Which of 9 crystals that contain hafnium has a formation energy of -1.047 eV/atom, within 0.090 eV/atom? I calculate the formation energy with PBE in VASP 6.6.1, one candidate at a time.

For each candidate, the volume per atom is known from earlier calculations and is given here.

| candidate | structure | volume per atom (Å³) |
|---|---|---|
| SrHfAl6O12 | C2 | 12.723 |
| HfTiNb2N4 | P2/m | 10.739 |
| HfGeO4 | Pnc2 | 10.884 |
| HfTi3P3C | R3m | 14.718 |
| ZrHf2W3N6 | P3 | 11.744 |
| Sr2ZrHfO6 | P4/m | 14.096 |
| Hf4Ni4Si3Ge | P-43m | 16.277 |
| HfGaN2F | P-6m2 | 12.437 |
| Hf2Sn2TeSe4S3 | P1 | 34.543 |

Within crystals that contain hafnium, the earlier data show that a larger volume per atom usually means a higher formation energy. This guides which crystal I look at next. My first calculation is for Sr2ZrHfO6, and it gives -3.349 eV/atom. To bring the value up, I go to a crystal with a larger volume per atom: Hf2Sn2TeSe4S3 (34.543 Å³). It gives -0.634 eV/atom. Since the value is too high, I choose a crystal with a smaller volume per atom, namely Hf4Ni4Si3Ge at 16.277 Å³. Its result is -0.785 eV/atom. To bring the value down, I go to a crystal with a smaller volume per atom: HfTi3P3C (14.718 Å³). It gives -0.996 eV/atom. That matches the target of -1.047 eV/atom, and I stop after four runs.